Picking out a crystal of wanted volume per atom from crystals that contain zirconium

Among 14 crystals that contain zirconium, we look for a volume per atom of 11.056 Å³ within 0.400 Å³. Candidates are run one after another with PBE in the unnamed code. Known values of mean atomic mass for all candidates:

| candidate | mean atomic mass (u) |
|---|---|
| Zr4Se3S (Pm-3m) | 79.23 |
| ZrSiTe (P4/nmm) | 82.30 |
| Sr3ZrNb2O9 (P-3m1) | 45.59 |
| ZrNiPtSi2 (I-4m2) | 80.23 |
| Zr2SiGeO8 (Imm2) | 34.26 |
| ZrHfSn2O8 (Pmmm) | 52.93 |
| ZrHfO4 (P2_1) | 55.62 |
| ZrTiSi2 (Pmmm) | 48.82 |
| NaYZr2O6 (Amm2) | 39.03 |
| ZrNi6Si3Ge3 (P-6m2) | 57.35 |
| Zr3Mo3Bi2 (R32) | 122.44 |
| ZrRuN2 (P-3m1) | 55.08 |
| ZrWO5 (P1) | 50.72 |
| ZrSiSnC (P3m1) | 62.51 |

The choice is guided by earlier results for crystals that contain zirconium: where the mean atomic mass is higher, the volume per atom is mostly larger as well.

1. A first run on ZrSiSnC yields 19.349 Å³.
2. The value lies above the target. Next is Zr2SiGeO8, whose mean atomic mass of 34.26 u is lower, and it gives 10.973 Å³.

This crystal is the one sought, so the search ends after two runs.